We look for the biaxial strain in the (0001) plane that brings the minimum direct gap of MgZn2O3 (P-3m1) to 3.206 eV within 0.030 eV, using G0W0@PBE in ABINIT. Before these calculations, PBEsol relaxes the crystal structures. Runs are possible at 0, +1.5, +3 and +4.5 %, and at no other setting.

At +3 %, the first calculation yields 3.151 eV. This falls short of the target, and one point cannot tell the direction. A second run at +4.5 % gives 3.004 eV. That moves away from the target, so the next run is at +1.5 %, in the opposite direction, and yields 3.284 eV. Neither +1.5 % nor +3 % gives a result within the tolerance, although the target 3.206 eV lies between them and no setting exists in between. The best available choice is +3 %, with 3.151 eV. A linear estimate puts the target near +2.4 %.